## The band gap of ZrHf2Si4SnO16 (Immm) and the biaxial strain in the (001) plane that delivers it

Our target is a band gap of 2.917 eV for ZrHf2Si4SnO16 (Immm), within 0.020 eV, and the setting to vary is the biaxial strain in the (001) plane. Each run is an r2SCAN+D3(BJ)-ATM calculation in the unnamed code. Only certain settings are open to the calculations here, namely -3.6, -2.4, -1.2 and 0 %.

Starting at 0 %, we obtain 2.784 eV. The search began at an extreme setting, and the result came out too low. That leaves settings on one side only. Trying −1.2 % next gives 2.873 eV. We are heading the right way but have not gone far enough, so −3.6 % comes next. It gives 3.084 eV. The runs at −3.6 % and −1.2 % fall either side of the target, so −2.4 %, lying between them, comes next. The result is 2.975 eV. The target of 2.917 eV falls in the gap between two neighbouring settings, −2.4 % and −1.2 %, and neither result is within the tolerance. The search therefore stops with −1.2 % as the closest, at 2.873 eV. Drawing a straight line between the two results suggests the target would be met at about −1.7 %.